Controlling the lattice parameter b of Zn4Cd2Te3S3 (Cm) with the share of Te replaced by Se

The task is to find the share of Te replaced by Se that gives Zn4Cd2Te3S3 (Cm) a lattice parameter b of 4.05 Å within 0.01 Å. Each run is a MACE-MPA-0 calculation in MACE. Calculations can only be done at 0, 33.3, 66.7 and 100 %.

I started at 0 %, which gives 4.21 Å. The first result, taken at the outermost setting, exceeded the target. The search can only move one way from there, so 33.3 % followed, giving 4.15 Å. The straight line through the two most recent points crosses the target at about 89 %. Running at 100 %, the nearest option, gives 4.05 Å. That meets the target within the tolerance, and the search ends there.

All runs mentioned so far are collected below in the order they were run.

```
share replaced (%)  b (Å)
0                    4.21
33.3                 4.15
100                  4.05
```